## Screening crystals of two elements for a target transverse speed of sound

Among 13 crystals of two elements, one with a transverse speed of sound of 5.775 km/s ± 0.100 km/s is sought. Each candidate is calculated in turn, using BLYP in SIESTA 5.4.2. Candidates, with mean atomic mass as already known:

```
candidate    structure  mean atomic mass (u)
NbN          rock salt                 53.46
VIr             P4/mmm                121.58
WO3             P6/mmm                 57.96
TiN          rock salt                 30.94
ScF3         ReO3 type                 25.49
ZnO        zinc blende                 40.69
ScN          rock salt                 29.48
NiSi             P2_13                 43.39
CoRu         NiAs type                 80.00
YAu          CsCl type                142.94
WO3          ReO3 type                 57.96
WO3             P4/nmm                 57.96
LiMg         CsCl type                 15.62
```

Earlier results for crystals of two elements show that those with a higher mean atomic mass mostly have a lower transverse speed of sound. This guides the choice of candidates.

The search begins with VIr, which gives 2.660 km/s. The value is too low. ScN, with a lower mean atomic mass of 29.48 u, comes next and gives 5.962 km/s. By a linear estimate from the last two results, the target lies at about 34.70 u in mean atomic mass. Next is TiN (30.94 u): 5.794 km/s. This is the crystal that was sought. The search ends.